Using r2SCAN in VASP, we look for the biaxial strain in the (001) plane that brings the volume per atom of Y2Re4SiGeC2 (Amm2) to 15.400 Å³, allowing a tolerance of 0.030 Å³. No settings other than -3.6, -2.4, -1.2 and 0 % were considered in the runs.

A first calculation at 0 % gives a value of 15.808 Å³.

The current value is too high, and the physics offers a clear guide here: stretching a crystal usually gives it more volume. Following this, the search turns to -2.4 %, where the value is 15.405 Å³.

The target is reached at -2.4 %, where the value is 15.405 Å³.